# Finding the pressure at which CuI (zinc blende) reaches a given elastic constant C11

At what pressure does the elastic constant C11 of CuI (zinc blende) reach 66.0 GPa, to within 0.5 GPa? We answer this with calculations using PBEsol in Quantum ESPRESSO. We are restricted to the settings 0, 0.5, 1 and 2 GPa, and no other runs can be performed.

A first calculation at 0 GPa yields 63.8 GPa.

The first run sat at the very edge of the available settings, and its value came out too low. That leaves only one direction in which to move, so the next run uses 0.5 GPa. The result is 66.0 GPa. That is close enough to 66.0 GPa to meet the tolerance, and the search is therefore finished.